### Looking through crystals of space group P-4m2 for a given effective hole mass

We're looking among 10 crystals of space group P-4m2 for one with an effective hole mass of 1.2 mₑ, give or take 0.1 mₑ. Each candidate is calculated with LAK in VASP, one after the other. The structures weren't relaxed again. They had been relaxed with PBEsol before.

So before starting, here is the band gap of each candidate, as found in earlier calculations.

```
candidate   band gap (eV)
ZrSiO4              2.986
CdPbSe2             1.228
ZnPbTe2             0.439
Zn2TeS              1.764
ZrTiNi2Sn2          0.638
SiGe3               0.927
Zn2SeS              2.729
ZrHfGe2O8           3.878
ScNbO4              2.404
TiSiC2              1.080
```

Earlier results for crystals of space group P-4m2 show that those with a larger band gap mostly have a larger effective hole mass. That gives us a way to choose the next candidate.

Let's begin with ZnPbTe2. Its effective hole mass is 0.5 mₑ.

Too low. We go to a larger band gap and take TiSiC2, whose band gap is 1.080 eV. That gives 1.3 mₑ.

So this crystal is the match, and the search ends after two runs.